Out of 12 films with (100) faces, one is sought whose work function equals 3.88 eV within 0.04 eV. The work function is computed candidate by candidate with PBE in VASP. Previous calculations have determined the mean nearest-neighbour distance of all candidates. The table gives these results.

| candidate | crystal structure | film | mean nearest-neighbour distance (Å) |
|---|---|---|---|
| FeNi4(100) | C2/m | 7.2 Å | 2.436 |
| TiPtSiGe(100) | Pmn2_1 | 5.5 Å | 2.492 |
| Ba4BiSb(100) | I4mm | 8.0 Å | 3.578 |
| BaY2Si3(100) | – | 8 Å, Y at the surface | 2.788 |
| TaVO4(100) | Cmmm | 13.2 Å | 1.932 |
| IrO2(100) | – | 11 Å, O at the surface | 1.976 |
| TaW(100) | Cmmm | 8.1 Å | 2.692 |
| CoIrSiGe(100) | P2_1 | 9.3 Å | 2.335 |
| GaBP2(100) | P-4m2 | 12.3 Å | 2.114 |
| Mn2SiGe(100) | P2_1 | 4.6 Å | 2.411 |
| InBi(100) | P4/nmm | 12.4 Å | 3.225 |
| NbMoSi4(100) | Cmmm | 6.9 Å | 2.587 |

For films with (100) faces, the work function has mostly decreased as the mean nearest-neighbour distance increased in earlier results. The choice of the next candidate follows this pattern.

The calculation begins with FeNi4(100) and yields 4.76 eV. The value exceeds the target, so the search moves to a larger mean nearest-neighbour distance. The next candidate, BaY2Si3(100), has 2.788 Å. It yields 3.81 eV. Fitting a straight line through the last two results points to a mean nearest-neighbour distance of about 2.762 Å. TaW(100) is the closest candidate left, at 2.692 Å, and gives 3.97 eV. The search ends without a match. The results so far and the rule that guided the search put the mean nearest-neighbour distance of the wanted crystal between 2.692 Å and 2.788 Å. None of the untried candidates falls in that range. The closest result was that of BaY2Si3(100), at 3.81 eV.